Which of these 11 single layers reaches an effective hole mass of 1.80 mₑ (within 0.06 mₑ)? We check one candidate after another with PBEsol calculations in VASP 6.6.1. For each candidate, the minimum direct gap is already known from earlier calculations:

```json
[
  {"candidate": "InBCO", "minimum direct gap (eV)": 0.7},
  {"candidate": "CaH2O2", "minimum direct gap (eV)": 3.7},
  {"candidate": "Mo3Se2S4", "minimum direct gap (eV)": 1.7},
  {"candidate": "Hf2SnS6", "minimum direct gap (eV)": 1.5},
  {"candidate": "PH6CF", "minimum direct gap (eV)": 4.5},
  {"candidate": "YSnSbS4", "minimum direct gap (eV)": 1.0},
  {"candidate": "PbCl2", "minimum direct gap (eV)": 3.6},
  {"candidate": "W3MoO8", "minimum direct gap (eV)": 1.9},
  {"candidate": "ScBCO", "minimum direct gap (eV)": 0.4},
  {"candidate": "Zr3HfSe6S2", "minimum direct gap (eV)": 0.4},
  {"candidate": "Ta2BiSbS4O4", "minimum direct gap (eV)": 2.1}
]
```

In earlier results for single layers, the crystals with a larger effective hole mass were mostly the ones with a larger minimum direct gap, so we use the minimum direct gap to guide the search.

Our first calculation is for InBCO. The result is 0.38 mₑ. Since that falls short, we go for a larger minimum direct gap. PbCl2, with a minimum direct gap of 3.6 eV, gives 1.84 mₑ. This is close enough to the target of 1.80 mₑ, so the search ends with this crystal after two runs.